Screening crystals of space group R-3m by Fermi velocity

Among 15 crystals of space group R-3m, we look for one with a Fermi velocity of 4.89 ×10⁵ m/s within 0.30 ×10⁵ m/s. LDA calculations in the unnamed code handle one candidate after the other.

We already know the mean atomic mass of every candidate, as the following table shows.

| candidate | mean atomic mass (u) |
|---|---|
| ZrWC2 | 74.8 |
| TiCu | 55.7 |
| NiCu3 | 62.3 |
| CdPbTe2 | 143.7 |
| YTaC2 | 73.5 |
| MnNiS2 | 44.4 |
| LaCo2Ge | 82.4 |
| TiAl | 37.4 |
| GaBi | 139.4 |
| MgTi | 36.1 |
| AlAu | 112.0 |
| HfWC2 | 96.6 |
| TiGe | 60.2 |
| Au2BrCl | 127.3 |
| Nb2CN | 53.0 |

The search draws on a trend from earlier results: crystals of space group R-3m with a higher mean atomic mass mostly have a higher Fermi velocity. For GaBi, the first candidate, the calculation yields 11.84 ×10⁵ m/s. To bring the value down, the next candidate is MnNiS2, with a lower mean atomic mass of 44.4 u. It gives 3.81 ×10⁵ m/s. A linear estimate from the last two results places the target near a mean atomic mass of 57.2 u. The closest remaining candidate is TiCu, at 55.7 u, which yields 3.56 ×10⁵ m/s. With TiCu, the value moves away from the target, which shows that the mean atomic mass is not the only factor at work. To raise the value, the next candidate is YTaC2, with a higher mean atomic mass of 73.5 u. It gives 4.91 ×10⁵ m/s. With this result inside the tolerance, the search is complete.